We want the pressure at which Mo2TeSe2S (P3m1) has a lattice parameter a of 3.2089 Å, give or take 0.0040 Å. The runs below use PET-OMAD-S+D3(BJ) in UPET. You can't pick an arbitrary value here. Runs are possible only at 0, 2, 4, 6 and 8 GPa.

The first run, at 6 GPa, gives 3.1942 Å.

At this point the result is too low. The physics helps here: pressure usually shortens the lattice parameters. So 2 GPa is the sensible next step, and it returns 3.2297 Å.

The linear estimate through the last two runs is about 4.3 GPa. Running the nearest setting, 4 GPa, gives 3.2114 Å.

That is within the tolerance, so the search stops here.

For reference, here are all the runs described above, in the order they were made:

| pressure (GPa) | a (Å) |
|---|---|
| 6 | 3.1942 |
| 2 | 3.2297 |
| 4 | 3.2114 |